This search finds the share of In replaced by Ga that gives In5Sb3P2 (Imm2) a mean nearest-neighbour distance of 2.6319 Å, within 0.0090 Å. Each run is a PBEsol calculation in VASP 6.6.1. The accessible settings are limited to 0, 20, 60, 80 and 100 %.

Starting at 100 %, the value is 2.4479 Å. The opening run, at an extreme setting, gave too low a value. That leaves settings on a single side. Next is 80 %, with a result of 2.4721 Å.

The last step went the right way but not far enough. The next run, further on at 20 %, gives 2.5835 Å. The step helped but did not reach the target. A run further on, at 0 %, yields 2.6347 Å. The result lies close enough to 2.6319 Å, within the tolerance, and the search is complete.